Adjusting the biaxial strain in the (0001) plane to give ZnInNiBi (P3m1) a chosen Fermi velocity

The aim is a Fermi velocity of 8.01 ×10⁵ m/s for ZnInNiBi (P3m1), within 0.01 ×10⁵ m/s, by changing the biaxial strain in the (0001) plane. Each setting was calculated with PBEsol, using GPAW. Since the calculations can only be done at 0, +0.5, +1 and +1.5 %, the question really comes down to which of these settings gets closest.

At +0.5 %, the starting point, the result is 8.10 ×10⁵ m/s. The value is too high, but a single run cannot show which way the setting should change. A second run at +1 % gives 8.06 ×10⁵ m/s. The last two points, joined by a straight line, hit the target at about +1.63 %. The nearest setting to that is +1.5 %, which comes out at 8.01 ×10⁵ m/s. This result is within the tolerance, which ends the search.